Here is a search problem. Which of these 15 crystals that contain copper has a density of 8.4 g/cm³ to within 0.3 g/cm³? We answer it with SIESTA at the PBEsol level, one candidate after another.

To guide the choice, we use the mean atomic mass, which is known for all candidates:

```
candidate           mean atomic mass (u)
Al3Cu3Pt2 (P-6m2)                     83
CuS (C2/c)                            48
YCuO2 (P6_3/mmc)                      46
Ti2AlCu (P3m1)                        47
Al4Cu (I4/mmm)                        34
In3Cu4Sn (Pmm2)                       90
ZnCuO2 (P3m1)                         40
Mg3CuO4 (Pm-3m)                       25
CuRu (C2/m)                           82
Cu3Rh (Cmmm)                          73
In2CuAgPd4 (Pm)                      103
CuSn2 (fluorite)                     100
Cu2BrCl (R-3m)                        61
LiCu4Bi2P (P4/mmm)                    89
TlCuSe2 (I-42d)                      106
```

Earlier results for crystals that contain copper show that those with a higher mean atomic mass mostly have a higher density. We use this to guide the choice.

We start with LiCu4Bi2P, which gives 7.2 g/cm³. Being below the target, the result points to a higher mean atomic mass. For In2CuAgPd4 (mean atomic mass 103 u), the calculation gave 10.9 g/cm³. Using a linear estimate through the last two points, we aim for a mean atomic mass of about 94 u. That leads us to In3Cu4Sn, with 90 u, and the result is 8.5 g/cm³. This crystal fits the target, and the search is done.